**Target band gap of InS (Pnnm) via control of biaxial strain in the (100) plane**

This search determines the biaxial strain in the (100) plane that brings the band gap of InS (Pnnm) to 0.915 eV, within 0.020 eV. Calculations use LDA and are performed in FLEUR. Prior to these calculations, all structures were relaxed with PBE. Runs are available only at the following settings: 0, +1.2, +2.4 and +3.6 %.

First run: setting 0 %, result 1.353 eV. First run: boundary setting, value too high. Consequently only one direction is open. The next run, with +1.2 %, returns 1.189 eV. A straight line through the last two runs reaches the target at about +3.2 %. The nearest available setting is +3.6 %, which gives 0.923 eV. The search is terminated: the tolerance is satisfied after three runs.